Calculations with PBEsol in the unnamed plane-wave code are used to find the biaxial strain in the (100) plane that brings the density of Al2Cu (I4/mcm) to 4.43 g/cm³ within 0.01 g/cm³. Calculations are available only at the following settings: -2.4, -1.2, 0, +1.2 and +2.4 %.

The first run, at 0 %, gives 4.50 g/cm³. With the result too high, the next setting is chosen on the side indicated by physics: stretching a crystal usually lowers its density. The run at +2.4 % returns 4.38 g/cm³. Using a linear estimate from the last two runs, the target lies at about +1.4 %. The nearest available setting, +1.2 %, gives 4.43 g/cm³. This satisfies the tolerance, and the search is concluded.